Goal: find the biaxial strain in the (100) plane at which the strain normal to the plane of Cd2Hg2Te3S (Pm) reaches 1.5 %, within 0.3 %. Calculations with PBEsol in Quantum ESPRESSO. We can compute at -2.4, -1.2, +1.2 and +2.4 %, and at no setting in between.

Run 1: +2.4 %, result -3.6 %.

Current result: too low. Because a crystal that is stretched in a plane usually gets thinner across it, -1.2 % is the setting to try next. The run gives 1.7 %.

The target is met within tolerance after two runs. No further runs.

For exactly 1.5 %, interpolation gives about -1.06 %.